Finding a crystal with a given minimum optical phonon frequency among crystals of four elements

This section searches 11 crystals of four elements for one with a minimum optical phonon frequency of 75.4 cm⁻¹, to within 3.0 cm⁻¹. Candidates are calculated one at a time with PET-OMat-S in UPET 0.3.1. For each candidate, the bulk modulus is already known from earlier calculations. These values are listed below.

| candidate | structure | bulk modulus (GPa) |
|---|---|---|
| AlInTlAs3 | Cm | 49.55 |
| Co3NiRuSi10 | Cm | 156.54 |
| TiTaAl9Mo | Fmm2 | 125.14 |
| LuFeBi2O6 | R3 | 96.28 |
| CoRuWMo | Pmmm | 264.03 |
| TiV3Al2C2 | P3m1 | 151.85 |
| Y2AlInN4 | P-4m2 | 119.44 |
| Cd3PbSe2S2 | Pm | 42.42 |
| Ti2Ag2SiGe | Pmn2_1 | 119.15 |
| Ta3CrMo2N6 | C2/m | 324.28 |
| Mg2Cd2TeS3 | P3m1 | 46.31 |

For crystals of four elements, it is known from earlier results that the bulk modulus and the minimum optical phonon frequency mostly rise together: those with a higher bulk modulus tend to have a higher minimum optical phonon frequency. This served as a guide in choosing.

As a starting point, Y2AlInN4 is calculated, giving a minimum optical phonon frequency of 101.0 cm⁻¹. The value exceeds the target, and the search therefore moves to a lower bulk modulus. For Cd3PbSe2S2, with a bulk modulus of 42.42 GPa, the result is 26.7 cm⁻¹. A straight line through the last two results puts the target at a bulk modulus of about 92.90 GPa. Of the remaining candidates, LuFeBi2O6 comes nearest, with 96.28 GPa, and it gives 74.8 cm⁻¹. The result agrees with the target of 75.4 cm⁻¹ within the tolerance, and the search among the crystals ends here.